The task is to find the biaxial strain in the (010) plane at which TiNiPt2Si4 (Pm) has a strain normal to the plane of −1.26 %, within 0.30 %. The runs use PBEsol in VASP. Only the following settings are available: -2, -1, +1 and +2 %.

At −2 %, the first run gives 2.77 %.

Here the value is too high. It is known that a crystal that is stretched in a plane usually gets thinner across it, so +1 % is chosen next. The run gives −1.42 %.

The run at +1 % gives −1.42 % and so meets the target. The search needed two runs.